The search covers 11 crystals that contain strontium and looks for an effective electron mass of 0.425 mₑ ± 0.010 mₑ. Each candidate gets its own LDA calculation in VASP. The geometries are those relaxed beforehand with PBE. Earlier calculations supply the band gaps listed here for all candidates.

```
candidate      structure  band gap (eV)
Sr2ZrSnO6         P4/mcc          3.077
BaSrHf2O6         P4/mmm          3.442
Sr4Zr3SnO12         P4/m          3.738
CsSrCl3               P1          4.573
SrPbO3              Cmcm          0.672
SrHfO3            P4/mbm          3.493
Sr3Ti2PbO9        P4/mmm          0.847
Sr4ZrHfTi2O12     I4/mmm          2.249
SrSn2PbO6         P4/mmm          0.951
Sr4ZrSn3O12         P4/m          2.570
Sr2ZrSnO6           C2/m          3.736
```

Among crystals that contain strontium, earlier results show that a larger band gap mostly goes with a larger effective electron mass. This guides the choice. We start with Sr4ZrSn3O12. Its effective electron mass comes out as 0.401 mₑ. The result stays under the target. The next candidate, BaSrHf2O6, has a larger band gap (3.442 eV) and gives 0.465 mₑ. By a straight line through the last two results, the target lies near a band gap of 2.897 eV. Closest among those left is Sr2ZrSnO6 (P4/mcc) with 3.077 eV, and it gives 0.424 mₑ. The value falls within the tolerance, which makes this the crystal the search looks for.